Finding a crystal with the required effective electron mass among crystals of space group P4/mmm

Task: among 11 crystals of space group P4/mmm, identify one whose effective electron mass is 0.31 mₑ to within 0.01 mₑ. The effective electron mass is obtained with r2SCAN calculations in VASP, one crystal at a time. Structural relaxation had been carried out beforehand with LDA.

Earlier calculations give the band gap of each candidate, listed below.

| candidate | band gap (eV) |
|---|---|
| KLaTi2O6 | 2.4 |
| BaSrTi2O6 | 2.2 |
| BaSrHf2O6 | 4.3 |
| Ca2ZrSnO6 | 4.5 |
| LuAl2BiO6 | 3.1 |
| BaCaHf2O6 | 4.3 |
| ZrGe2SnO6 | 2.0 |
| Mg2ZrSnO6 | 1.7 |
| MoTeO6 | 0.8 |
| Ba2ZrSnO6 | 4.2 |
| Mg3ZnSe4 | 0.8 |

Earlier results for crystals of space group P4/mmm show that those with a larger band gap mostly have a larger effective electron mass. This guides the choice.

Candidate 1 is Ba2ZrSnO6, with an effective electron mass of 0.40 mₑ.

The value is too high. Moving to a smaller band gap, LuAl2BiO6 (3.1 eV) gives 0.36 mₑ.

From the last two results, a straight line places the target at about 1.7 eV in band gap. We take Mg2ZrSnO6 (1.7 eV) and obtain 0.31 mₑ.

This is the crystal we were looking for, so the search ends here.